Task: find which of 12 crystals that contain lead has a maximum zone-centre phonon frequency without LO shift of 785 cm⁻¹, within 10 cm⁻¹. The maximum zone-centre phonon frequency without LO shift is calculated for one candidate at a time with PET-OMAD-S in UPET. Starting point: mean nearest-neighbour distance per candidate, from earlier calculations.

| candidate | structure | mean nearest-neighbour distance (Å) |
|---|---|---|
| Pb3SeS2 | I4/mmm | 2.9457 |
| Pb4CCl4 | I4/mmm | 2.7912 |
| Cs2PbI5Br | I4mm | 3.1661 |
| Nb2Pb3O8 | C2 | 1.9828 |
| Au3Pb | Cu3Au type | 3.0264 |
| ZnSn2Pb3Te6 | C2/m | 3.0388 |
| SiGe2Pb | R3m | 2.4814 |
| ZnPb3Se2S2 | I4/mmm | 2.7442 |
| CdPb4Te5 | I4/m | 3.0902 |
| Sn2Pb3Te4Se | I4mm | 3.1033 |
| GeSnPb4 | P3m1 | 2.8523 |
| Ca2Pb | antifluorite | 3.2593 |

In earlier results for crystals that contain lead, mean nearest-neighbour distances and maximum zone-centre phonon frequencies without LO shift mostly moved in opposite directions: a larger mean nearest-neighbour distance, a lower maximum zone-centre phonon frequency without LO shift. This trend guides the selection here.

The search begins with ZnSn2Pb3Te6, for which the result is 119 cm⁻¹.

The result is too low. Nb2Pb3O8, with a smaller mean nearest-neighbour distance (1.9828 Å), follows and gives 790 cm⁻¹.

This crystal meets the target, and no further candidates need to be checked.